### Using the biaxial strain in the (001) plane to reach a target effective hole mass for ZrHf3Se2S6 (Pm)

Suppose we need the effective hole mass of ZrHf3Se2S6 (Pm) to be 0.52 mₑ, to within 0.04 mₑ. At which biaxial strain in the (001) plane does that happen? Calculations with PBE+D3(BJ) in GPAW 26.7.0 can tell us. In this tutorial, the only settings we can run are 0, +1.5, +3 and +4.5 %.

As a first run, we take 0 %. This gives 0.40 mₑ. The first run already used a setting at the end of the range, and its value came out too low. That leaves only the settings on one side of it, so the next run uses +1.5 %. It gives 0.60 mₑ. At the end we have to accept that no setting fits. The target, 0.52 mₑ, falls between the results for the neighbouring settings 0 % and +1.5 %, and neither is within the tolerance. Closest is +1.5 %, at 0.60 mₑ. If we join the two results with a straight line, it crosses the target at about +0.9 %.